Among 14 crystals of space group Cm, the aim is to find a crystal with a minimum direct gap of 0.41 eV, within 0.06 eV. Each candidate is calculated in turn, using r2SCAN+D3(BJ) in GPAW 26.7.0. These calculations start from structures relaxed in a preceding step with r2SCAN. Each candidate's mean atomic mass is already known and serves as a guide. The values are listed below.

```
candidate	mean atomic mass (u)
Ga6AsP5	54.0
AlGaIn2N4	47.8
B6AsP5	24.6
AlGaIn2P4	56.3
Al2InSb2As	81.2
In6AsP5	76.6
Al2InAsP2	50.9
In3AsP2	80.2
AlGa2In3P6	58.1
SiC	20.0
Ga3AsP2	57.7
B3AsP2	28.2
AlGaIn2Sb4	101.7
Al6AsP5	32.6
```

Earlier results for crystals of space group Cm indicate that a higher mean atomic mass mostly goes with a smaller minimum direct gap, and the workflow uses this to choose among the candidates.

The search starts with Ga3AsP2, and the calculation gives 1.50 eV. This is too high, so the next candidate should have a higher mean atomic mass. The choice is Al2InSb2As, whose mean atomic mass is 81.2 u, and it gives 0.99 eV. With the last result too high, AlGaIn2Sb4 is chosen next for its higher mean atomic mass of 101.7 u. Its calculation gives 0.38 eV. The result matches the target of 0.41 eV within the tolerance, so the search stops with this crystal.